Finding the strain along [100] under uniaxial stress that gives Ni3Sb2PBr (C2) a chosen volume per atom

We want the strain along [100] under uniaxial stress that brings the volume per atom of Ni3Sb2PBr (C2) to 17.221 Å³, to within 0.007 Å³. Calculations with PBEsol in the unnamed plane-wave code are used to find it. The available settings are 0, +0.75, +1.5 and +2.25 %. Calculations at any other setting cannot be requested.

We start at 0 % and obtain 17.161 Å³. The next run uses +0.75 %. It was chosen because the value so far is too low and because stretching a crystal usually gives it more volume. The result is 17.199 Å³. The linear estimate from the last two runs is about +1.18 %, so the next run is at +1.5 %, the nearest available setting. It gives 17.233 Å³. Since +0.75 % and +1.5 % are neighbours and their results enclose 17.221 Å³ without either being within the tolerance, no available setting satisfies the criterion. The closest result, 17.233 Å³, comes from +1.5 %. A straight line drawn between the two results meets the target at about +1.24 %.